## A hunt through crystals of space group Amm2 that contain oxygen for a given Young's modulus

Which of 16 crystals of space group Amm2 that contain oxygen has a Young's modulus of 185 GPa, within 6 GPa? We calculate the Young's modulus of one candidate at a time with MACE-MPA-0 in MACE.

From earlier calculations, the formation energy of each candidate is known. The values are as follows.

| candidate | formation energy (eV/atom) |
|---|---|
| ZrNbGe2O6 | -2.2364 |
| CaMgTi4O8 | -3.0186 |
| Ba2TiPbO6 | -2.5150 |
| SrSc4PbO8 | -3.1769 |
| Li8SiGeO8 | -2.2874 |
| SnPbBi2Cl2O4 | -1.4294 |
| Li8SnPbO8 | -1.8503 |
| TlSn2SbO6 | -1.4512 |
| SnPbBiSbCl2O4 | -1.4298 |
| Li8SiSnO8 | -2.2134 |
| BaSrTa2O6 | -2.8107 |
| MgHf4ZnO10 | -3.3054 |
| BaSiO3 | -2.8106 |
| Ba3LaTaAl3O12 | -3.0688 |
| Zn7CdO8 | -1.5036 |
| ZnCdSn4O10 | -1.6548 |

The search draws on a trend in earlier results for crystals of space group Amm2 that contain oxygen. Those with a higher formation energy mostly show a lower Young's modulus. First up is TlSn2SbO6, yielding 128 GPa. The result falls short. The next candidate, Li8SiGeO8, has a lower formation energy of -2.2874 eV/atom and yields 131 GPa. Since the value lies below the target, we choose Ba3LaTaAl3O12 for its lower formation energy, -3.0688 eV/atom. Its result is 207 GPa. A linear estimate from the last two results points to a formation energy near -2.8426 eV/atom. The closest candidate left is BaSrTa2O6, at -2.8107 eV/atom, which yields 140 GPa. Drawing a straight line through the latest two points, we expect the target at a formation energy of about -2.9841 eV/atom. CaMgTi4O8, with -3.0186 eV/atom, is the nearest choice and returns 187 GPa. This is the crystal the search is after, found after five runs.